We set out to find which of 11 films that contain phosphorus has an electron affinity of 4.12 eV, within 0.04 eV, calculating the electron affinity with HSE06+D3(BJ) in VASP for one candidate at a time. All calculations start from structures that had previously been relaxed with PBEsol. The band gap of each candidate is known from earlier calculations and is listed in the table below.

| candidate | crystal structure | film | band gap (eV) |
|---|---|---|---|
| AlGaPN(11-20) | P3m1 | 5.2 Å | 1.97 |
| BP(10-10) | wurtzite | 8.3 Å | 1.44 |
| AlGaSbP(11-20) | P3m1 | 6.1 Å | 1.03 |
| Al5As4P(100) | Imm2 | 6.0 Å | 0.86 |
| GaInAsP(11-20) | P3m1 | 8.1 Å | 2.11 |
| AgP2(100) | P2_1/c | 11.3 Å | 1.76 |
| In3SbP2(100) | I-4m2 | 6.5 Å | 0.65 |
| In3Sb2P(010) | Imm2 | 6.7 Å | 0.89 |
| AlTlAsP(11-20) | P3m1 | 8.2 Å | 1.55 |
| GaInSbP(11-20) | P3m1 | 8.4 Å | 1.73 |
| Al2PN(11-20) | P3m1 | 5.2 Å | 2.31 |

The selection was guided by the trend seen earlier for films that contain phosphorus, in which a larger band gap mostly comes with a smaller electron affinity.

A first calculation, for GaInSbP(11-20), yielded an electron affinity of 3.61 eV. That was lower than wanted, so the search continued with BP(10-10), which has a smaller band gap at 1.44 eV. Its result was 4.14 eV. The search therefore stopped with this crystal as the one being looked for.